## Matching a target Young's modulus within a set of crystals that contain gold

Search among 10 crystals that contain gold for a Young's modulus of 131.30 GPa, within 5.00 GPa. Method: PET-OMat-S in UPET, one candidate per run. For each candidate, the volume per atom is already available from earlier calculations. Values are listed below.

```
candidate             volume per atom (Å³)
InAuP2 (P-4m2)                        23.2
Ni2AuSn (Heusler)                     14.8
YAuSe2 (P3m1)                         28.0
Rb3AgAu2C6N6 (P-1)                    27.6
Ni3Au2Sn2 (C2/m)                      17.4
La2AuPt3Sn4 (Amm2)                    23.8
Ag2Au3Pd4Sn3 (P-3m1)                  18.1
Cu5Au2 (C2/m)                         13.7
InAu2BiSb2 (R3m)                      27.2
AlGaAu2O4 (R-3m)                      12.0
```

Guide for the choice: in earlier results on crystals that contain gold, those with a larger volume per atom mostly had a lower Young's modulus.

Candidate 1, Rb3AgAu2C6N6: Young's modulus 9.04 GPa.

That is too low. Next comes a crystal with a smaller volume per atom: AlGaAu2O4, at 12.0 Å³. It gives 168.52 GPa.

A straight line through the last two results puts the target at a volume per atom of about 15.6 Å³. Nearest among those left: Ni2AuSn (14.8 Å³), giving 62.38 GPa.

By a linear estimate from the last two results, the target lies at about 13.0 Å³ in volume per atom. Next is Cu5Au2 (13.7 Å³): 69.95 GPa.

The search ended without a match. The results so far and the search rule place the wanted volume per atom between 12.0 Å³ and 13.7 Å³. No untried candidate falls in that range. The closest result was for AlGaAu2O4, at 168.52 GPa.